We want the share of S replaced by Te at which the lattice parameter c of GeS2 (I-42d) comes to 9.226 Å, give or take 0.009 Å. Calculations with SevenNet-l3i5 in SevenNet 0.13.0 should tell us. The settings available for runs are 0, 3.12, 5 and 12.5 %, and only those.

The first run, at 0 %, gives 9.174 Å. Too low at the very first setting, which was already at the edge of the range. So the search can only continue on one side, and 3.12 % is the next stop. It returns 9.206 Å. The straight line through the two most recent runs hits the target around 5.1 %. At 5 %, the nearest available setting, we get 9.231 Å. That is inside the tolerance, so the search stops here after three runs.